The task was to find the biaxial strain in the (0001) plane at which the mean nearest-neighbour distance of Zr2TaNb2N5 (R3m) reached 2.212 Å, within 0.001 Å. This was determined with PET-MAD-S 1.6 calculations in UPET. The available runs covered -2.25, -1.5, -0.75 and 0 %, and nothing in between or beyond.

Run one was done at 0 % and gave 2.216 Å. It was known that stretching a crystal usually moves its atoms apart. As the current value was too high, the search moved to -0.75 %, which gave 2.212 Å. This was within the tolerance, and the search ended after two runs.